The lattice parameter b of GaIn3N4 (Cm) is to reach 3.154 Å, within 0.020 Å, by choice of the share of In replaced by Al. Runs use PBE in VASP. Calculations can be run at 0, 33.3, 66.7 and 100 % only.

A first run at 33.3 % yields 3.360 Å. The result lies above the target, and a single run gives no direction. The run at 100 % gives 3.150 Å.

This is within the tolerance. The search is complete after two runs. By interpolation, exactly 3.154 Å corresponds to about 98.7 %.